The aim is to find the strain along [110] under uniaxial stress at which CsPbBr2F (P4/mmm) has a minimum direct gap of 1.45 eV, to within 0.01 eV. Calculations use WC in FLEUR. All structures had first been relaxed using LDA. Only the settings -2.25, -1.5, -0.75 and 0 % can be used.

We start at 0 %. The result is 1.52 eV. The first run used a setting at one end of the range. Its result was too high. Only settings on one side remain, so the next run uses −1.5 %. It gives 1.45 eV. This value is within the tolerance of the target. The search took two runs in total.